# Adjusting biaxial strain in the (0001) plane to bring SnC (P6_3mc) to a target volume per atom

Aim of these runs: find the biaxial strain in the (0001) plane at which the volume per atom of SnC (P6_3mc) comes to 15.876 Å³ within 0.040 Å³. Method: MACE-MPA-0+D3(BJ), program: MACE. I can only run the calculations at 0, +1.2, +2.4 and +3.6 %.

I start at +2.4 %, which gives 16.357 Å³.

The value so far is too high. Since stretching a crystal usually gives it more volume, I moved to 0 %, which gives 15.853 Å³.

That is within the tolerance, so I stop here after two runs.

By interpolation between runs, I put the exact crossing of 15.876 Å³ at about +0.11 %.